**Selection of a crystal with a given volume per atom from a set of crystals of space group C2**

A volume per atom of 31.0 Å³, within 0.8 Å³, is sought among 8 crystals of space group C2. For this purpose, the candidates are calculated individually with UPET 0.3.1 at the PET-OMat-S+D3(BJ) level.

The candidates are listed below together with their mean atomic masses, which are known in advance.

```
candidate,mean atomic mass (u)
Te5Se,119.5
Y2Sc2AlGaN6,37.4
YSc2Ga3N6,39.3
ZnCd2S3,64.4
LaLuTa2O8,67.0
Cd2Ge2AsP3,67.2
Cs2BiAsO4,76.7
LiIn5Te8,114.4
```

For crystals of space group C2, a higher mean atomic mass has been found in earlier results to go mostly with a larger volume per atom, and the selection was guided accordingly.

Starting with LaLuTa2O8, a value of 12.7 Å³ is obtained. As the value falls short of the target, a candidate with a higher mean atomic mass is chosen, namely Te5Se (119.5 u), which yields 31.1 Å³. This crystal is thus the one sought, and no further candidates were calculated. In total, two runs were made.